### How we set the volume per atom of SrBi (Cmcm) by changing the pressure

What we set out to find was the pressure that brought the volume per atom of SrBi (Cmcm) to 32.98 Å³ within 0.20 Å³, using PET-OMAD-S calculations in UPET 0.3.1. Only the settings 0, 1.5, 3 and 6 GPa are admissible for the calculations.

At 0 GPa, the starting point, the calculation gave 35.75 Å³. At this point the value was too high. We knew that pressure lowers the volume per atom, so we moved to 3 GPa, which gave 32.88 Å³. That met the target. At 3 GPa we had 32.88 Å³, close enough to 32.98 Å³, after two runs. Interpolated between the runs, the exact value of 32.98 Å³ sat at about 2.90 GPa.